### Screening chlorine-doped crystals for a chosen change in volume per atom

Among 13 chlorine-doped crystals, we look for one whose change in volume per atom equals 5.859 % to within 0.100 %. The change in volume per atom is calculated with r2SCAN+D3(BJ)-ATM in the unnamed code, one candidate after another.

Each candidate's distance to the site's neighbours is already available from earlier calculations, and the table below sets these values out.

```
candidate   crystal structure                      defect  mean distance to neighbours (Å)
Mg3Cd3Se5S               P3m1  Cl-doped, cell of 48 atoms                           2.7440
Cu4O3                I4_1/amd  Cl-doped, cell of 28 atoms                           2.1503
PtTeS                   P-3m1  Cl-doped, cell of 24 atoms                           2.6414
Bi2Se3                   R-3m  Cl-doped, cell of 35 atoms                           3.1627
ZnCdHgS3                   Cm  Cl-doped, cell of 36 atoms                           2.7721
HfTaC2                   R-3m  Cl-doped, cell of 28 atoms                           2.5252
PdS                    P4_2/m  Cl-doped, cell of 32 atoms                           2.4313
KMo3Se3                P6_3/m  Cl-doped, cell of 28 atoms                           2.6634
LaCuO3                   R-3c  Cl-doped, cell of 40 atoms                           2.1598
BeTe              zinc blende  Cl-doped, cell of 54 atoms                           2.5244
BP                   wurtzite  Cl-doped, cell of 72 atoms                           2.2470
KNbO3                    Amm2  Cl-doped, cell of 40 atoms                           2.4907
SrTiO3                 I4/mcm  Cl-doped, cell of 40 atoms                           2.3014
```

Our choice is guided by earlier results for chlorine-doped crystals, in which a larger distance to the site's neighbours mostly went along with a smaller change in volume per atom.

1. Beginning with Cl-doped HfTaC2, we find a change in volume per atom of 3.413 %.
2. To raise the result, a candidate with a smaller distance to the site's neighbours is selected: Cl-doped Cu4O3 (2.1503 Å), giving 5.790 %.

With this result inside the tolerance, we have found the crystal we were looking for.